**Strain along a shortest lattice vector under uniaxial stress needed for a chosen band gap in GeBiSbTe4 (single layer)**

The aim here is to find the strain along a shortest lattice vector under uniaxial stress at which GeBiSbTe4 (single layer) has a band gap of 0.68 eV, to within 0.02 eV. The runs were done with PBEsol in FLEUR. Structures were relaxed with PBE first, and the properties were then calculated on those fixed structures with a different method. Bear in mind that we can only look at 0, +0.75, +1.5 and +3 %, since those are the settings for which runs can be done here.

A first calculation at 0 % yields 0.82 eV.

The first run sat at one end of the available settings and its value came out too high. That leaves only the settings on one side, so the next run uses +1.5 %, which gives 0.74 eV.

A straight-line estimate through the last two runs lands at about +2.62 %. Since +3 % is the nearest available setting, that was run next, giving 0.64 eV.

Here the available settings are simply too coarse. The target of 0.68 eV falls between neighbouring settings +1.5 % and +3 %, and neither result is within the tolerance. Interpolating in a straight line gives about +2.40 %. The closest actual result is 0.64 eV, for +3 %.